## Searching crystals with the rock-salt structure for a target longitudinal speed of sound

Our task is to find, among 10 crystals with the rock-salt structure, a crystal with a longitudinal speed of sound of 5.894 km/s, within 0.200 km/s. Each candidate is calculated in turn with GFN1-xTB, using tblite.

From earlier calculations we already know the mean nearest-neighbour distance of each candidate, as listed in the following table.

```
candidate  mean nearest-neighbour distance (Å)
VN                                      2.0269
InP                                     2.7177
TiN                                     2.0928
AgCl                                    2.7900
AgBr                                    2.9292
BeSe                                    2.4663
SiGe                                    2.6387
GeC                                     2.1993
TiC                                     2.1399
VC                                      2.0614
```

Within crystals with the rock-salt structure, earlier results show that a lower longitudinal speed of sound is mostly found together with a larger mean nearest-neighbour distance, and we let this guide the choice.

The search opens with TiC, whose calculated longitudinal speed of sound is 9.526 km/s. As the last result is too high, we pick AgCl, whose mean nearest-neighbour distance of 2.7900 Å is larger, and find 3.703 km/s. If we draw a straight line through the last two results, the target falls at a mean nearest-neighbour distance of roughly 2.5454 Å. The closest remaining candidate is BeSe, at 2.4663 Å, which yields 6.651 km/s. The straight line through the two most recent results reaches the target at a mean nearest-neighbour distance of about 2.5494 Å. Choosing the nearest remaining crystal, SiGe with 2.6387 Å, we find 6.043 km/s. The search ends with SiGe, whose value of 6.043 km/s meets the target after four runs.